Which of 11 crystals of space group I-4 has a minimum direct gap of 2.3 eV, to within 0.1 eV? We calculate the minimum direct gap for one candidate at a time, using AM05 in VASP 6.6.1. These calculations start from crystal structures that had been relaxed with another method, namely PBEsol.

The mean atomic mass is already known for all the candidates. It is listed below.

```
candidate,mean atomic mass (u)
HfSi5N8,30.78
Ga2HgTe4,121.49
Si4PbC5,37.96
NaCuRe2O8,48.91
NaAuRe2O8,60.03
Si5GeN8,23.22
NaInRe2O8,53.19
ZrSi4C5,26.36
Si4GeC5,24.50
Si4SnC5,29.11
In2HgTe4,134.38
```

Earlier results for crystals of space group I-4 show that those with a higher mean atomic mass mostly have a smaller minimum direct gap. We use this to guide our choice.

1. First, In2HgTe4: the calculation gives 0.5 eV.
2. That is too low, so we pick a crystal with a lower mean atomic mass: NaAuRe2O8, whose mean atomic mass is 60.03 u. It gives 1.2 eV.
3. The result is below the target, so the next candidate should have a lower mean atomic mass. We choose Si5GeN8, with 23.22 u, and get 3.8 eV.
4. Using a linear estimate from the last two results, the target should lie at a mean atomic mass of about 44.46 u. The nearest candidate left is NaCuRe2O8, at 48.91 u, which gives 2.0 eV.
5. A straight line through the last two results puts the target at a mean atomic mass of about 44.63 u. Of the crystals left, Si4PbC5 comes nearest, with 37.96 u, and it gives 2.3 eV.

That falls within the tolerance, so the search among the crystals is complete.